Which pressure gives BPO4 (I-4) a lattice parameter c of 6.6994 Å, allowing 0.0020 Å? The answer comes from calculations with PET-OMat-S, run in UPET. Runs can only be done at 0, 1.5, 3 and 4.5 GPa. Nothing in between is available.

At 1.5 GPa, the first calculation yields 6.6839 Å. The value so far is too low. Since pressure usually shortens the lattice parameters, the next run moves to 0 GPa, which gives 6.6997 Å. This meets the tolerance, which ends the search after two runs.